CaSe (rock salt): solving for the share of Se replaced by Te at a wanted entropy at 298 K

Target: entropy at 298 K of CaSe (rock salt) equal to 39.8 J/(K·mol of atoms) within 0.2 J/(K·mol of atoms), varying share of Se replaced by Te. Method PBEsol, code VASP. Only 0, 25, 50, 75 and 100 % can be run, and nothing in between.

The initial calculation at 0 % gives 34.8 J/(K·mol of atoms). Result of the first run is too low, and it was taken at the outermost setting. The search therefore continues on the only side left, with 50 %, giving 38.6 J/(K·mol of atoms). A straight-line estimate through the last two runs gives about 66 %. Running the nearest setting, 75 %, yields 39.8 J/(K·mol of atoms). The target was 39.8 J/(K·mol of atoms), and this result is within the tolerance, which ends the search.